At what biaxial strain in the (0001) plane does ZnCdHgS3 (P3m1) have a band gap of 0.75 eV, to within 0.01 eV? I find out with calculations in Quantum ESPRESSO, using r2SCAN. Before these calculations I relaxed the crystal structures with a different method, PBEsol. Calculations can be done at -3.6, -2.4, -1.2 and 0 % and at no other settings.

The run at 0 % comes first and gives 0.81 eV.

I began at an extreme setting, and the value came out too high. That leaves the settings on a single side, and of these I take −1.2 % next. The result is 0.79 eV.

On a straight line through the last two runs the target lies at about −3.6 %, so I go to −3.6 %, the nearest setting on offer. It gives 0.70 eV.

Drawing a straight line through the two latest results, I expect the target at roughly −2.3 %. The nearest setting I can use is −2.4 %. It gives 0.76 eV.

This is within the tolerance, so I stop here.

Below, in order of execution, are all the runs covered in this entry.

| strain (%) | band gap (eV) |
|---|---|
| 0 | 0.81 |
| −1.2 | 0.79 |
| −3.6 | 0.70 |
| −2.4 | 0.76 |